The task is to find which of 17 crystals that contain tellurium has a band gap of 0.449 eV, within 0.070 eV. The band gap is calculated for one candidate at a time with PBE in GPAW 26.7.0. The crystal structures were relaxed beforehand with PBEsol, a different method from the one used for these values.

For every candidate, the mean atomic mass is known beforehand and given below.

```
candidate     structure  mean atomic mass (u)
RbMnTe2           I-4m2                    99
In6TeO12            R-3                    53
GePbTeS            Pmm2                   110
NaGaTeS             R3m                    63
Pb6Te3Se2S         C2/m                   151
Cd3TeSe2         Cmc2_1                   104
AlGaHgTe4           I-4                   115
K5AgTe3           P-62m                    76
Zn2BeHgTe4         Pmm2                   106
ZnCdTe2           I-42d                   108
TaNbTe4Se4           P2                   110
Mg4TeSe2S          P3m1                    52
GaIn3Te4          I-42m                   116
MgTe        zinc blende                    76
Cd6Te2Se3S           Cm                   100
CdHgTeSe           P3m1                   130
GaInTeSe           Fmmm                    98
```

To choose the next candidate, the workflow relies on earlier results for crystals that contain tellurium: in these, a higher mean atomic mass mostly comes with a smaller band gap. The search begins with Cd3TeSe2, whose band gap is 0.691 eV. The target lies below this result, so the search continues with AlGaHgTe4, which has a higher mean atomic mass of 115 u. It yields 1.213 eV. Here the rule of thumb fails: the result for AlGaHgTe4 lies further from the target. The mean atomic mass is only part of the picture, and the search continues. Since the value is too high, we pick Pb6Te3Se2S, whose mean atomic mass is higher at 151 u. The calculation gives 0.446 eV. With 0.446 eV, Pb6Te3Se2S meets the target. In total we needed three runs.